Target: a longitudinal speed of sound of 7.797 km/s ± 0.100 km/s for BPO4 (I-4). Setting varied: pressure. Method: PBEsol, run in Quantum ESPRESSO. The accessible settings are limited to 0, 4, 8 and 16 GPa.

The first run, at 4 GPa, gives 7.271 km/s. Since the value is too low and the direction is not yet known, the next run is at 16 GPa. It gives 8.119 km/s. Drawing a straight line through the last two results puts the target near 11.4 GPa. The run at 8 GPa, the nearest setting, gives 7.546 km/s. Result: no setting qualifies. The neighbours 8 GPa and 16 GPa bracket 7.797 km/s without reaching the tolerance. 8 GPa is nearer, with 7.546 km/s. On a straight line between them, 7.797 km/s is reached at about 11.5 GPa.